Which crystal has a band gap of 2.662 eV, within 0.200 eV? There are 11 crystals that contain nitrogen to choose from. We calculate the band gap for one at a time, with PBE+D3(BJ) in VASP 6.6.1. Structure relaxation was done earlier, with PBEsol.

The mean atomic mass is known in advance for each crystal. Here are the values.

\begin{tabular}{lr}
\hline
candidate & mean atomic mass (u) \\
\hline
AlIn3N4 (Cm) & 53 \\
GaAlN2 (R3m) & 31 \\
B2SbN3 (Cmc2\_1) & 31 \\
Ge2SnN4 (Pm) & 46 \\
Si3N4 (P31c) & 20 \\
Al2B2P3N (Pm) & 23 \\
CdGeN2 (P3m1) & 53 \\
NaH2N (Fddd) & 10 \\
Al5InSbN5 (P3m1) & 37 \\
AlGa2As2N (Imm2) & 55 \\
Si3N4 (P6\_3/m) & 20 \\
\hline
\end{tabular}

To choose, we look at earlier results for crystals that contain nitrogen. There, a smaller band gap mostly goes with a higher mean atomic mass. First we calculate AlGa2As2N. This gives 0.000 eV. The value is below the target. The next candidate should have a lower mean atomic mass. We take GaAlN2, whose mean atomic mass is 31 u. The result is 2.692 eV. This crystal is the one we were looking for.